This search looks for a minimum optical phonon frequency of 189 cm⁻¹, within 6 cm⁻¹, among 8 crystals with the wurtzite structure, calculating one candidate at a time with MACE-MPA-0 in MACE. For each candidate, the bulk modulus from earlier calculations is as follows:

| candidate | bulk modulus (GPa) |
|---|---|
| InSb | 39.55 |
| SiC | 217.75 |
| GaN | 155.22 |
| InN | 112.68 |
| InP | 65.06 |
| GaSb | 49.64 |
| ZnO | 131.24 |
| MgTe | 34.44 |

Within crystals with the wurtzite structure, earlier results indicate that the minimum optical phonon frequency is mostly higher where the bulk modulus is higher. This guides which candidate comes next. The first run, on InN, yields 91 cm⁻¹. Too low, so the search moves to a higher bulk modulus and takes SiC (217.75 GPa), which yields 261 cm⁻¹. Linear estimate: a bulk modulus of about 173.25 GPa. Nearest remaining candidate: GaN, at 155.22 GPa, giving 136 cm⁻¹. The search ends without a match. The results so far and the rule that guided the search indicate that the wanted crystal should have a bulk modulus between 155.22 GPa and 217.75 GPa, but no untried candidate falls in that range. The closest result was that of GaN, at 136 cm⁻¹.